### Searching crystals of four elements for a target minimum direct gap

Which of 10 crystals of four elements has a minimum direct gap of 0.9 eV, within 0.1 eV? We answer this one candidate at a time. Each calculation uses LDA in SIESTA. Earlier calculations give the formation energy of each candidate. The table lists these values.

```
candidate    structure  formation energy (eV/atom)
Cd4Hg2SeS5        P3m1                      -0.555
Ba2NaBrO6        Fm-3m                      -1.900
ScAlIn2O6           R3                      -2.875
MgZn3Cd3Se7        R3m                      -0.630
Zn3Cd3Te5S          Cm                      -0.317
TaPb2BiO6        Fm-3m                      -1.956
Al3SbAsP          P3m1                      -0.365
MgZnSi2O6           R3                      -2.988
InBi2SbS6          R3m                      -0.507
Mg4Te2SeS         P3m1                      -1.083
```

Among crystals of four elements, a higher formation energy mostly goes with a smaller minimum direct gap. Earlier results show this. We use it to pick the next candidate. The first calculation is for InBi2SbS6. It yields 0.4 eV. This is too low. So a crystal with a lower formation energy comes next. That is MgZn3Cd3Se7, with a formation energy of -0.630 eV/atom. It gives 0.9 eV. That is the crystal we wanted. The search took two runs.